Of 12 crystals that contain boron, one is sought whose bulk modulus comes to 52 GPa, within 3 GPa. Each candidate is calculated in turn with rVV10 in the unnamed code. The formation energy of each candidate is known from earlier calculations and is listed below.

| candidate | structure | formation energy (eV/atom) |
|---|---|---|
| BN | P-6m2 | -1.324 |
| BN | P6_3/mmc | -1.322 |
| B6AsN5 | R32 | -0.685 |
| BP | P6_3/mmc | -0.073 |
| B2PN | C2/m | -0.294 |
| BN | R3m | -1.324 |
| GaBP2 | P-6m2 | 0.431 |
| BN | wurtzite | -1.211 |
| InBPN | P-6m2 | 0.373 |
| B6PN5 | R32 | -0.854 |
| InB5SbN5 | P3m1 | -0.108 |
| B3P2N | Cmcm | -0.336 |

Earlier results for crystals that contain boron show that those with a higher formation energy mostly have a lower bulk modulus. This guides the choice among the candidates.

The calculation for BN (P6_3/mmc) comes first and yields 135 GPa. The result is too high. A crystal with a higher formation energy follows, B6PN5 at -0.854 eV/atom, and gives 115 GPa. Since the value lies above the target, B3P2N is chosen next for its higher formation energy of -0.336 eV/atom. It yields 84 GPa. A straight line through the last two results puts the target at a formation energy of about 0.199 eV/atom. Of the crystals left, InBPN comes nearest (0.373 eV/atom) and gives 64 GPa. Too high, so the search moves to a higher formation energy. The choice is GaBP2, with 0.431 eV/atom, which gives 50 GPa. This crystal meets the target of 52 GPa within the tolerance and is the one that was looked for.